Target: a minimum direct gap of 3.29 eV within 0.10 eV, among 17 crystals that contain copper. Each candidate is calculated in turn with PBE0 in VASP 6.6.1. The structures used had been relaxed with PBEsol. The candidates with their known mean atomic mass:

| candidate | structure | mean atomic mass (u) |
|---|---|---|
| CuI | wurtzite | 95 |
| LaCuO2 | R-3m | 59 |
| CuBr | zinc blende | 72 |
| GaCuO2 | P6_3/mmc | 41 |
| ScInCu2O4 | P-3m1 | 44 |
| Ga5CuSe8 | P-42m | 75 |
| AlInCu2Te4 | I-4 | 97 |
| InCuW2O8 | P2 | 56 |
| InCuO2 | P6_3/mmc | 53 |
| GaIn2Cu3Se6 | P-4m2 | 80 |
| LiCuO | Cmcm | 29 |
| Sc2Cu2SeS3 | C2 | 49 |
| Na3CuO3 | P4_2/mnm | 26 |
| GaInCu2O4 | P-3m1 | 47 |
| Rb6CuAuO2 | P-6m2 | 81 |
| CuAgO | Cmcm | 62 |
| KTiCuN2 | P-4m2 | 36 |

Earlier results for crystals that contain copper show that a higher mean atomic mass mostly goes with a smaller minimum direct gap. This guides the choice of candidates.

1. Candidate 1 is GaIn2Cu3Se6, with a minimum direct gap of 1.45 eV.
2. Since the target is undershot, the next candidate is KTiCuN2, whose mean atomic mass is lower at 36 u, and it returns 3.17 eV.
3. Linear estimate: mean atomic mass of about 33 u. Closest remaining candidate LiCuO (29 u) gives 3.32 eV.

Match found after three runs: this crystal meets 3.29 eV within tolerance.